**Selecting from crystals that contain sulfur by Grüneisen parameter**

Using PBEsol in Quantum ESPRESSO, the Grüneisen parameter is calculated for candidates from 9 crystals that contain sulfur in turn until one lies within 0.070 of 1.940.

The table lists the shear modulus of each candidate, taken from earlier calculations.

| candidate | structure | shear modulus (GPa) |
|---|---|---|
| Mg3PbS4 | Pm-3m | 43 |
| Sr2TeS | P4/mmm | 27 |
| ZnHgS2 | P3m1 | 22 |
| Al2HgS4 | I-4 | 22 |
| Ca2TeS | P4/mmm | 31 |
| Ba2TeS | P4/mmm | 21 |
| BaCa3S4 | Pm-3m | 35 |
| Y2SeS | P4/mmm | 40 |
| Sc4SN3 | Pm-3m | 131 |

Among crystals that contain sulfur, a higher shear modulus has mostly gone with a larger Grüneisen parameter in earlier results. The choice of candidates follows this trend.

The first calculation, for Mg3PbS4, yields a Grüneisen parameter of 2.252. Since the value is above the target, a crystal with a lower shear modulus is chosen next. This is Sr2TeS (27 GPa), which gives 1.908. This crystal is the one that was looked for, and the search ends here.